Among 12 crystals that contain magnesium, the question is which has a band gap of 3.6 eV, within 0.1 eV. To answer it, candidates are calculated in turn with r2SCAN in VASP 6.6.1. For all candidates the mean atomic mass is known beforehand. The table below gives it.

| candidate | mean atomic mass (u) |
|---|---|
| Mg3FeSi2O8 (Pmc2_1) | 22.35 |
| Mg2ZnO3 (I4/mmm) | 27.00 |
| Ba3MgO4 (Pm-3m) | 62.54 |
| Mg3ZnC4N8 (C2) | 18.65 |
| Mg2Cd2TeSeS2 (Amm2) | 68.02 |
| MgZnAg (Cmcm) | 65.85 |
| MgMn3Te4 (P-43m) | 87.44 |
| MgAlIr2 (Heusler) | 108.93 |
| Mg3Zn3Se4S2 (Pmn2_1) | 54.09 |
| LaMgAg2 (Heusler) | 94.74 |
| Li4MgP2 (R-3m) | 16.29 |
| Mg3Se2S (Cmc2_1) | 43.82 |

For crystals that contain magnesium, previous results suggest a simple guide: where the mean atomic mass is higher, the band gap is mostly smaller. The candidates are picked with this in mind. The first calculation, for MgMn3Te4, gives a band gap of 1.2 eV. The result falls short, and the next choice is Mg3Se2S, whose mean atomic mass of 43.82 u is lower. It yields 3.6 eV. This is close enough to 3.6 eV, so this crystal is the answer to the search.